At which biaxial strain in the (100) plane does the band gap of Si2GeN4 (Pm) reach 3.18 eV, within 0.02 eV? I answer this with PBEsol calculations in VASP 6.6.1. The crystal structures come from an earlier relaxation with PBE. Runs are available at -1.5, -0.75, 0, +0.75 and +1.5 % and at no other setting.

Starting at 0 %, I obtain 3.43 eV. This is too high, and one run does not tell me which way to go. So I make a second run at -0.75 %, which gives 3.53 eV. The linear estimate from the last two runs is about +1.88 %. I use +1.5 %, the nearest available setting, which gives 3.17 eV. Close enough: the search finishes here, after three runs in total.